The aim is to find the biaxial strain in the (010) plane at which the volume per atom of MgSiN2 (Pna2_1) reaches 10.9 Å³, within 0.1 Å³. This is determined with LDA calculations in CP2K. Runs are available at 0, +1, +2 and +3 % and at no intermediate or further settings.

The first run, at 0 %, gives 10.5 Å³. It is known that stretching a crystal usually gives it more volume. With the current value too low, this points to +2 % as the next setting. The run gave 10.7 Å³. The last step did not go far enough, although the direction was correct. The run at +3 % gives 10.9 Å³. This is sufficiently close to the target of 10.9 Å³, so the search ends after three runs.